We search for the biaxial strain in the (100) plane that brings the volume per atom of Ta2O5 (Pmmn) to 14.175 Å³ within 0.030 Å³, using CHGNet 0.3.0+D3(BJ) in the chgnet package. Runs are available at -2, -1, 0, +1 and +2 % and at no other setting.

Our first run uses -1 % and returns 13.866 Å³.

With the value too low, the study turns to the side that the physics favours, because stretching a crystal usually gives it more volume. It runs +1 % and obtains 14.166 Å³.

The result lies within the tolerance, which ends the search after two runs.